Locating a desired band gap among crystals that contain antimony

To find which of 13 crystals that contain antimony has a band gap of 0.713 eV within 0.060 eV, I calculated the candidates one by one using GPAW at the HSE06@PBE level. The crystal structures were relaxed beforehand with a different method, rev-vdW-DF2.

The mean atomic mass of each candidate is already known and is listed below.

\begin{tabular}{lr}
\hline
candidate & mean atomic mass (u) \\
\hline
AlSbO3 (P4mm) & 39.3 \\
AlGe2SbSe5 (P3m1) & 76.5 \\
GeBiSbTe4 (P2\_1/m) & 130.5 \\
Sb2O3 (Pmmn) & 58.3 \\
LiSbO2 (P4mm) & 40.2 \\
Ge2Bi3SbTe8 (Pm) & 136.8 \\
Ge2SbAsTe5 (P3m1) & 108.9 \\
Bi2Sb2Te3SeS2 (Cm) & 118.7 \\
Ge2SbSe2I3 (Cmcm) & 100.7 \\
Ge2SbS2I3 (Cmcm) & 89.0 \\
TaPb2SbO6 (Pmm2) & 81.3 \\
Sb2O3 (Pccn) & 58.3 \\
Sb2O3 (Cmcm) & 58.3 \\
\hline
\end{tabular}

The choice was guided by earlier results for crystals that contain antimony, in which a higher mean atomic mass mostly came with a smaller band gap. A first calculation for Sb2O3 (Pccn) gave 2.844 eV. The value was too high. Ge2Bi3SbTe8 has a higher mean atomic mass (136.8 u) and gave 0.747 eV. With this result inside the tolerance, this crystal is the one sought, found after two runs.